Can one of 11 point defects in crystals that contain hafnium reach a change in volume per atom of −0.362 %? A match within 0.090 % counts. We test candidates one after another with PBE+D3(BJ), run in VASP 6.6.1. Earlier calculations give the distance to the site's neighbours of each candidate. The table lists them.

| candidate | crystal structure | defect | mean distance to neighbours (Å) |
|---|---|---|---|
| ZrHf2SeS5 | P3m1 | I-doped, cell of 36 atoms | 2.9169 |
| Hf2SnS6 | P-3m1 | Br-doped, cell of 36 atoms | 2.7689 |
| ZrHfCl8 | P2 | S-doped, cell of 30 atoms | 2.5864 |
| Hf3Ta2Se4S6 | P3m1 | Bi-doped, cell of 45 atoms | 3.0454 |
| Hf5Te4Se6 | P3m1 | 6.67% In | 2.9643 |
| HfTeS | P-6m2 | Cl-doped, cell of 24 atoms | 2.7525 |
| ZrHfSe4 | P2_1/m | 4.17% P | 2.5316 |
| ZrHf3Se5S3 | P3m1 | Sc-doped, cell of 36 atoms | 2.6292 |
| HfS2 | CdI2 type | Sb-doped, +3% biaxial strain in the (0001) plane, cell of 27 atoms | 2.6367 |
| HfTi4Se10 | P-3m1 | Sb-doped, cell of 45 atoms | 2.7301 |
| ZrHfSe3S3 | Pm | O-doped, cell of 32 atoms | 2.4644 |

Among point defects in crystals that contain hafnium, a larger distance to the site's neighbours mostly goes with a larger change in volume per atom, according to earlier results. The search uses this to pick the next candidate.

We start with ZrHfSe4 with 4.17% P. The result is −1.382 %. To bring the value up, we need a larger distance to the site's neighbours. Sb-doped HfTi4Se10 has 2.7301 Å and gives 2.189 %. A linear estimate points to a distance to the site's neighbours near 2.5883 Å. The nearest remaining candidate is S-doped ZrHfCl8, with 2.5864 Å. Its result is −0.297 %. So the search has found its crystal. It took three runs.